Which share of Ti replaced by Nb gives the target density for Ti3Co4Ag (C2/m)

Using UPET 0.3.1 with PET-OMat-S, I looked for the share of Ti replaced by Nb at which the density of Ti3Co4Ag (C2/m) came to 8.833 g/cm³, allowing a deviation of 0.070 g/cm³. Only the settings 0, 33.3, 66.7, 83.3 and 100 % were available for runs, so I could not check anything in between.

I started at 0 %, which gave 7.667 g/cm³.

The result from the first run, made at an end setting, was too low. Because no setting existed past that end, the search could only continue in one direction, and 33.3 % gave 8.145 g/cm³.

Drawing a straight line through the last two results put the target at roughly 81 %, so I ran the closest available setting, 83.3 %. It gave 8.819 g/cm³.

The result was within the tolerance, which ended the search after three runs.

For reference, these were all the runs, in the order they were done:

| share replaced (%) | density (g/cm³) |
|---|---|
| 0 | 7.667 |
| 33.3 | 8.145 |
| 83.3 | 8.819 |